### Finding the biaxial strain in the (11-20) plane that gives Ge5Sn3 (P3m1) the wanted mean nearest-neighbour distance

Let's find which biaxial strain in the (11-20) plane brings the mean nearest-neighbour distance of Ge5Sn3 (P3m1) to 2.5515 Å, within 0.0020 Å. The calculations use PBE in VASP 6.6.1. We can only run the calculation at a fixed set of settings, namely -3, -2, -1 and 0 %.

We start at 0 % and get 2.5819 Å. The value so far is too high. We know that stretching a crystal usually moves its atoms apart, so the next setting should lie on the side that corrects this. That points to -1 %, which gives 2.5666 Å. Using a straight line through the two latest runs, we'd expect the target at about -2.0 %. We run the nearest setting, -2 %, and get 2.5519 Å. This result is within the tolerance, which ends the search.